The aim is a crystal with a maximum atomic spin moment of 1.46 μB, within 0.03 μB, chosen from 10 crystals that contain boron. Candidates are calculated one by one with PBE in ABINIT 10.8.3. The table below lists the density of states near the Fermi level of every candidate, taken from earlier calculations.

| candidate | DOS within 0.2 eV of the Fermi level (states/eV per atom) |
|---|---|
| TiMn2B6 (R-3m) | 0.43 |
| FeB (Pnma) | 0.79 |
| MnCoB2 (Amm2) | 0.68 |
| FeB (Cmcm) | 0.76 |
| CrMoB4 (Immm) | 0.49 |
| Fe2BSb (P2_1) | 0.62 |
| FeCoB2 (Pmn2_1) | 0.58 |
| CoBC (P-6m2) | 1.05 |
| FeCoB2 (Amm2) | 0.63 |
| CrMoB4 (P6/mmm) | 0.48 |

Among crystals that contain boron, a higher density of states near the Fermi level has mostly gone with a smaller maximum atomic spin moment in earlier results, so I let that steer the search.

1. For TiMn2B6, the first candidate, I find 1.98 μB.
2. Too high, then. I move to MnCoB2, whose density of states near the Fermi level is higher at 0.68 states/eV per atom, and get 1.72 μB.
3. Since the value lies above the target, I choose a crystal with a higher density of states near the Fermi level. This is FeB (Pnma) (0.79 states/eV per atom), which gives 1.25 μB.
4. A straight line through the last two results puts the target at a density of states near the Fermi level of about 0.74 states/eV per atom. Of the crystals left, FeB (Cmcm) comes nearest, at 0.76 states/eV per atom, and it gives 1.47 μB.

This is near enough to 1.46 μB, and I take this crystal as the one sought.